### The pressure at which Ni2CuSn (F-43m) reaches a set density

The density of Ni2CuSn (F-43m) depends on the pressure. The aim is a value of 9.34 g/cm³, within 0.02 g/cm³. The runs use PBE in GPAW. Calculations are available only at 0, 2, 4, 6 and 8 GPa.

The search starts at 4 GPa. The result is 9.46 g/cm³. A result that is too high calls for a change of setting. The change is chosen because pressure raises the density. 2 GPa is taken next. It yields 9.34 g/cm³. This value is close enough to the target. The search is complete.